The task is to find the biaxial strain in the (0001) plane at which BiSbSe3 (R3m) has a density of 6.90 g/cm³, within 0.01 g/cm³. Calculations with PBE+D3(BJ), run in the unnamed code, provide the answer. The available runs cover -0.5, 0, +0.5 and +1 % and nothing in between.

The search opens at 0 %, where the result is 6.93 g/cm³.

So far the result is too high, and stretching a crystal usually lowers its density. That points the search toward +1 %, where the value becomes 6.87 g/cm³.

The last two results, joined by a straight line, suggest about +0.50 %. At +0.5 %, the nearest setting on offer, the value is 6.90 g/cm³.

This lies close enough to the target to end the search.